# Control of the density of VWSi2 (Pmm2) by biaxial strain in the (010) plane

Using CP2K with PBE, we search for the biaxial strain in the (010) plane that brings the density of VWSi2 (Pmm2) to 8.289 g/cm³ within 0.010 g/cm³. The accessible settings are restricted to 0, +1.2, +2.4 and +3.6 %.

The first run, at 0 %, gives 8.560 g/cm³. The value is too high. Since stretching a crystal usually lowers its density, the next setting is +2.4 %, which gives 8.391 g/cm³.

Linear estimation puts the target at about +3.8 %. The nearest setting available is +3.6 %, giving 8.291 g/cm³. This is within tolerance, and the search ends.